Question: at which biaxial strain in its plane does the minimum direct gap of GeSe (single layer) reach 1.808 eV, within 0.020 eV? Calculations with HSE06@PBE in GPAW are used to find out. Geometries come from an earlier relaxation with PBE. We can set up runs at 0, +1.5, +3 and +6 % and at no other setting.

Run 1, at +6 %, yields 2.021 eV.
Too high on the first run, which already used an extreme setting. The remaining choices all lie on one side. Trying +3 %: 1.801 eV.
Done after two runs. The setting +3 % gives 1.801 eV.